**On the choice of pressure that gives NaLaSn2O6 (Fm-3m) a desired volume per atom**

This section follows a search for the pressure that gives NaLaSn2O6 (Fm-3m) a volume per atom of 12.45 Å³, within 0.03 Å³, the volume per atom being calculated with LDA in VASP. Runs are possible at no settings other than 0, 2.5, 5, 7.5 and 10 GPa, so the question can be answered only to within the spacing of this set.

A first calculation at 10 GPa yields 12.15 Å³.

It is known that pressure lowers the volume per atom. With the current value too low, this fixes the side on which the search must continue, and the run with 7.5 GPa returned 12.29 Å³.

On a linear estimate based on the last two runs the target lies at roughly 4.6 GPa. Of the settings available, 5 GPa comes closest, and there the result is 12.44 Å³.

With this value inside the tolerance, the search comes to an end.